For TaC (rock salt), which share of Ta replaced by Al gives a lattice parameter a of 4.4609 Å, to within 0.0010 Å? Calculations with r2SCAN+SOC, run in the unnamed code, will tell us. Calculations can only be run at the following settings: 0, 3.7, 6.25 and 12.5 %.

The first calculation is made at 6.25 % and gives 4.4488 Å. This lies below the target, and one point alone does not tell us which way to move. At 0 % we obtain 4.4604 Å. This result is close enough to the target, so no further runs are needed.